For AlP (zinc blende), I searched for the biaxial strain in the (001) plane that brings the volume per atom to 20.90 Å³ ± 0.04 Å³. All runs used r2SCAN in VASP 6.6.1. I can only run calculations at the following settings: -2, -1, 0, +1 and +2 %.

I began with a run at 0 %, which gave 20.49 Å³. At this point the result is too low. I know that stretching a crystal usually gives it more volume, so the next setting to try is +2 %. It gave 20.89 Å³. The result lies within the tolerance of the target, so no further runs are needed.